Finding the biaxial strain in the (11-20) plane at which LiO (P6_3/mmc) has the wanted band gap

At which biaxial strain in the (11-20) plane does LiO (P6_3/mmc) reach a band gap of 4.588 eV, within 0.020 eV? We settle this with HSE06@PBE calculations done in GPAW 26.7.0. We did not relax the structures with the same method. They had been relaxed with PBEsol before these calculations. The setup allows runs at -3, -1.5, 0, +1.5 and +3 % only, and nothing in between.

The first run, at 0 %, gives 4.421 eV.

That is too low, and one run does not tell us which way to go, so we made a second run at -1.5 %. It gives 4.505 eV.

Taking a straight line through the last two runs, we expect the target near -3.0 %. The run at -3 %, the nearest setting available, gives 4.586 eV.

This lies close enough to the target value of 4.588 eV, so no further runs are needed.